**A crystal with a chosen ionisation energy among films with (110) faces**

Among 13 films with (110) faces, one with an ionisation energy of 6.31 eV is sought. The tolerance is 0.10 eV. Candidates are calculated one after the other with r2SCAN in VASP. Before these calculations, the structures had been relaxed with PBEsol. Earlier calculations supply the band gap. The table gives it for every candidate.

```
candidate,crystal structure,film,band gap (eV)
In5Bi2Sb3(110),–,"12 Å, Bi at the surface",0.756
LaSb(110),rock salt,4.6 Å,1.054
HfSnS4(110),Imma,10.2 Å,1.405
SiTe2(110),I-42d,20.0 Å,1.131
NbGaO4(110),C2/m,3.6 Å,3.968
C(110),diamond,"20.1 Å, H-capped",2.376
SiC(110),zinc blende,"7.7 Å, H-capped",2.442
ScCuSe2(110),I-42d,8.0 Å,1.024
GeSe2(110),I-42d,6.1 Å,1.609
YAuPb(110),half-Heusler,4.8 Å,0.420
SrCaPBr(110),–,"9 Å, Ca at the surface",0.885
SiGe7(110),C2/m,"13.0 Å, H-capped",0.850
InAs(110),zinc blende,12.9 Å,0.910
```

Earlier results cover films with (110) faces. In them, a higher ionisation energy usually accompanies a larger band gap. That trend guides which candidate comes next. First candidate: YAuPb(110). The calculation gives 3.83 eV. The result is too low. Next comes SiC(110), with a larger band gap of 2.442 eV. Its value is 5.33 eV. Linear estimate: the target lies at a band gap of about 3.763 eV. Among those left, NbGaO4(110) is closest, with 3.968 eV. It gives 7.84 eV. The search ends without a match. The results so far and the search rule put the wanted band gap between 2.442 eV and 3.968 eV. No untried candidate falls in that range. The closest result came from SiC(110), at 5.33 eV. The search took three runs.